Screening crystals that contain carbon for a chosen elastic constant C33

This search covers 15 crystals that contain carbon. The target is an elastic constant C33 of 170 GPa, within 20 GPa, and each candidate gets its own MACE-MPA-0 run in MACE. Here is the formation energy of each candidate, taken from earlier calculations.

| candidate | formation energy (eV/atom) |
|---|---|
| GeSn6C5 (P31m) | 0.704 |
| NbVSiC (P4/mmm) | −0.049 |
| ZrHf2C2N (P3m1) | −1.300 |
| TiTa3Nb4C4 (P3m1) | −0.585 |
| Zr3Ta4C7 (R3m) | −0.775 |
| CrC (WC type) | 0.054 |
| ZrSnC2 (P-4m2) | 0.426 |
| TiMoC (P3m1) | −0.517 |
| GePb3C2 (P3m1) | 1.095 |
| TaSi2C3 (P3m1) | −0.045 |
| NbCrCN (P3m1) | −0.360 |
| VGaC2 (P6_3mc) | 0.292 |
| ZrNbSiC (R3m) | −0.598 |
| Zr8Al2C3N3 (P-3m1) | −1.114 |
| ZrHfAl4C5 (R3m) | −0.440 |

We use a trend from earlier results for crystals that contain carbon: where the formation energy is higher, the elastic constant C33 is mostly lower.

First candidate: Zr8Al2C3N3, with 283 GPa. This is too high, so we pick a crystal with a higher formation energy: ZrNbSiC, at −0.598 eV/atom. It gives 187 GPa. This crystal is the one we were looking for.